Selecting among crystals that contain aluminium by their minimum direct gaps

The aim is to find, among 13 crystals that contain aluminium, one with a minimum direct gap of 3.138 eV to within 0.100 eV. I compute the minimum direct gap for one candidate at a time using PW91 in SIESTA 5.4.2. All structures were relaxed with PBEsol prior to the calculations reported here. The mean atomic mass is already known for every candidate and is listed below.

| candidate | structure | mean atomic mass (u) |
|---|---|---|
| AlGa2As3 | P3m1 | 65.2 |
| YAlO3 | Pnma | 32.8 |
| Al5GaN6 | P3m1 | 24.1 |
| Al2GaInSe6 | R3 | 71.2 |
| GaAlN2 | Pm | 31.2 |
| ScZnAlO4 | R3m | 28.8 |
| Al3InN4 | C2/m | 31.5 |
| AlIn4BN6 | P3m1 | 48.4 |
| ScAlN2 | R-3m | 25.0 |
| Y2Sc2Al3N7 | Cm | 31.9 |
| Al3Ga2Sb5 | C2 | 82.9 |
| Al2GaInO6 | R3 | 33.5 |
| Al2GaInS6 | R3 | 43.1 |

For crystals that contain aluminium, earlier results indicate that the minimum direct gap is mostly smaller where the mean atomic mass is higher. This guides my choice.

I start with AlGa2As3, whose minimum direct gap comes out as 0.719 eV. Since the value is too low, the next candidate should have a lower mean atomic mass. I take Al2GaInO6 (33.5 u), which yields 3.155 eV. I therefore take this crystal as the one I was looking for, since its result meets the target within the tolerance. In total I made two runs.